**Targeting a given mean nearest-neighbour distance within crystals of space group C2/m**

Target: a mean nearest-neighbour distance of 2.46 Å within 0.01 Å, among 12 crystals of space group C2/m. Each candidate was calculated individually with MEAM using LAMMPS 22 Jul 2025. The following table lists the known mean atomic mass of each candidate.

```
candidate,mean atomic mass (u)
Cu2Pt,107.39
NiPd,82.56
Co6Pd,65.72
FeNi4,58.12
Co4Pd3,79.28
Fe6Co,56.29
Fe5Co3,57.00
Ni3Pd2,77.78
Ni2Cu3,61.60
MnFe6,55.72
CoNi4,58.74
Fe3CoNi8,58.00
```

Within crystals of space group C2/m, earlier results link a higher mean atomic mass to a larger mean nearest-neighbour distance in most cases. The candidates were chosen on this basis.

First, Co4Pd3 was calculated. The result is 2.57 Å. Too high. Moving to a lower mean atomic mass, the next candidate is Fe6Co (56.29 u), which yields 2.46 Å. This crystal is the one sought, and the search ends after two runs.